For PdPtTe4 (P2_1/c), I searched for the strain along [001] under uniaxial stress that sets its uniaxial stress to -1.67 GPa, within 0.20 GPa, using r2SCAN in VASP. Only the following settings could be computed: -2.4, -1.2, +1.2 and +2.4 %.

My first run, at -1.2 %, gives -0.93 GPa.

So far the value was too high. It is well established that more stretching needs more tensile stress, so the next setting to try was -2.4 %, and it gave -2.13 GPa.

The search finishes without a match. The target of -1.67 GPa falls between the results for the neighbouring settings -2.4 % and -1.2 %, yet both miss it by more than the tolerance. I would pick -2.4 %, at -2.13 GPa, as the closest, and a straight line between the two results crosses the target at roughly -1.9 %.